### Choosing one of the crystals that contain chlorine by its density

My aim was to find a crystal among 10 crystals that contain chlorine with a density of 1.87 g/cm³, allowing a deviation of 0.09 g/cm³. Each candidate was calculated separately with PBE in the unnamed plane-wave code. Since the mean atomic mass was already available for all candidates, I collected it in this table.

```
candidate     structure  mean atomic mass (u)
VNCl               Cmmm                    33
Mg2BrCl3          P-6m2                    39
Cs2HgPdICl5        I4mm                    88
GaAgAsCl     I2_12_12_1                    72
Rb2SnBr5Cl         I4mm                    81
In4Br3Cl             Cm                    92
Li2ClF             P3m1                    17
Rb2ClF           P4/mbm                    56
LiAgCl2          Pmn2_1                    46
SrPb2Cl6         I4/mmm                    79
```

Among crystals that contain chlorine, a higher mean atomic mass mostly goes with a higher density, according to earlier results. This helped me decide which candidate to try. The first candidate I calculated was Cs2HgPdICl5, and its density came out as 4.21 g/cm³. To bring the result down, I went to Li2ClF, which has a lower mean atomic mass (17 u). Its result was 1.82 g/cm³. I took this crystal as the answer, having made two runs.